The question addressed here is at which biaxial strain in the (001) plane the net spin moment per atom of GdTiGe (I4/mmm) equals 2.75 μB to within 0.01 μB. Calculations with PBEsol in VASP 6.6.1 are used to answer it. The available runs are restricted to the settings -3, -2, -1 and 0 %.

The search starts at 0 %, where the result is 2.86 μB. Because the initial run was made at the extreme setting and its value was too high, the search could continue in one direction only. At −1 % the value is 2.82 μB. From the last two runs, a linear estimate puts the target at approximately −2.7 %. The next run is therefore at −3 %, the nearest setting available, and gives 2.75 μB. This meets the target within the tolerance, and the search is concluded.